## VWSi2Ge2 (P4/mmm): the biaxial strain in the (001) plane that gives a chosen volume per atom

The volume per atom of VWSi2Ge2 (P4/mmm) should reach 14.738 Å³ within 0.050 Å³. The biaxial strain in the (001) plane is varied to find the point. Method: optB88-vdW, program: CP2K. Calculations can be done for -2, -1, 0, +1 and +2 % and for no other settings.

The search starts at -1 %, which gives 14.312 Å³. Stretching a crystal usually gives it more volume. The value so far is too low. So 0 % is tried next. It gives 14.538 Å³.

By a straight line through the last two results, the target lies near +0.9 %. +1 % is the closest setting available. It yields 14.767 Å³. This lies within the tolerance. The search ends.

Below is the full list of runs, kept in the order they were made.

| strain (%) | volume per atom (Å³) |
|---|---|
| -1 | 14.312 |
| 0 | 14.538 |
| 1 | 14.767 |